At what biaxial strain in the (010) plane does the mean nearest-neighbour distance of GePb4C3 (Amm2) reach 2.3893 Å, within 0.0010 Å? We answer this with calculations using rev-vdW-DF2 in CP2K. Only the following settings are available for runs: -3, -2, -1 and 0 %.

We begin at -3 % and obtain 2.3817 Å. The value so far is too low. Since stretching a crystal usually moves its atoms apart, the next setting should be -1 %. The run at -1 % gives 2.3968 Å. Drawing a straight line through the last two results, we expect the target near -2.0 %. We run at -2 %, the closest setting available, and obtain 2.3886 Å. We have reached the target of 2.3893 Å within the tolerance, which ends the search.